I looked for the strain along [010] under uniaxial stress at which Ge2N2O (Cmc2_1) has a volume per atom of 14.00 Å³, allowing 0.02 Å³ either way, and used PET-OMat-S in UPET for every run. The available settings are -2, -1, 0, +1 and +2 %. No runs are possible between or beyond these values.

I started at 0 %, which gave 14.21 Å³.

At this point the result was too high. It is known that stretching a crystal usually gives it more volume, and that told me which side to search on. The next setting was -1 %, with a result of 14.12 Å³.

Drawing a straight line through the last two results, I expected the target near -2.3 %. The closest setting I could use was -2 %, which gave 14.01 Å³.

Since this lies within the tolerance, no further runs were needed. The search took three runs in total.

The runs described above appear in the table below, earliest first.

\begin{tabular}{lr}
\hline
strain (\%) & volume per atom (Å³) \\
\hline
0 & 14.21 \\
-1 & 14.12 \\
-2 & 14.01 \\
\hline
\end{tabular}